This report tracks a search: we vary the biaxial strain in the (11-20) plane for InN (wurtzite) until its volume per atom reaches 15.49 Å³ within 0.02 Å³, calculating with PBEsol in VASP. We restrict the search to -1, -0.5, 0, +0.5 and +1 %, since the setup allows runs at these settings only.

At -1 %, the first calculation yields 15.33 Å³. The result so far is too low. Since stretching a crystal usually gives it more volume, the search moves to 0 %, which gives 15.50 Å³. This lies within the tolerance, and the search closes after two runs. If we interpolate between the runs, exactly 15.49 Å³ falls at about -0.059 %.